This memo sets out a search among 10 crystals that contain selenium for an elastic constant C13 of 34.69 GPa within 1.00 GPa, calculating one candidate at a time with Stillinger-Weber in LAMMPS. Previous calculations provide the volume per atom for each candidate, as follows.

\begin{tabular}{lr}
\hline
candidate & volume per atom (Å³) \\
\hline
Zn3CdSe4 (P-4m2) & 23.934 \\
Zn5SeS4 (R3m) & 20.434 \\
Zn3Cd2Te3Se2 (R3m) & 28.055 \\
Hg3TeSe2 (P3m1) & 29.916 \\
Cd4HgSe5 (R3m) & 27.776 \\
Zn3Hg2Se3S2 (R3m) & 23.669 \\
Hg6Te3SeS2 (P31m) & 29.625 \\
Zn2Cd2TeSe2S (R3m) & 25.754 \\
Zn4TeSeS2 (I-42m) & 22.829 \\
Cd2HgSe3 (P3m1) & 27.836 \\
\hline
\end{tabular}

For crystals that contain selenium, previous results indicate that the elastic constant C13 is mostly lower where the volume per atom is larger. The choice of the next candidate follows this trend.

1. First candidate: Zn3CdSe4, giving an elastic constant C13 of 43.67 GPa.
2. Since the value is too high, the search moves to a larger volume per atom and takes Zn2Cd2TeSe2S (25.754 Å³), which yields 39.76 GPa.
3. The straight line through the two latest results meets the target at a volume per atom of about 28.114 Å³. Among the remaining crystals Zn3Cd2Te3Se2, with 28.055 Å³, is closest, and its result is 37.29 GPa.
4. The value exceeds the target. We therefore moved to Hg6Te3SeS2, whose volume per atom is larger at 29.625 Å³, and obtained 36.86 GPa.
5. Being too high, this points towards a larger volume per atom. The candidate Hg3TeSe2, with a volume per atom of 29.916 Å³, gives 34.39 GPa.

That matches the target of 34.69 GPa, so this is the crystal being looked for.